For GaInSb2 (R3m), which biaxial strain in the (0001) plane gives a mean nearest-neighbour distance of 2.7352 Å within 0.0010 Å? Calculations with PBE in GPAW answer this. The calculations cover -2.4, -1.6, -0.8 and 0 %. No other settings are available.

Start at −1.6 %. Result: 2.7189 Å. The last result was too low. The next step follows because stretching a crystal usually moves its atoms apart. It is 0 %, which gives 2.7345 Å. The result is close enough to 2.7352 Å. The search ends here, after two runs.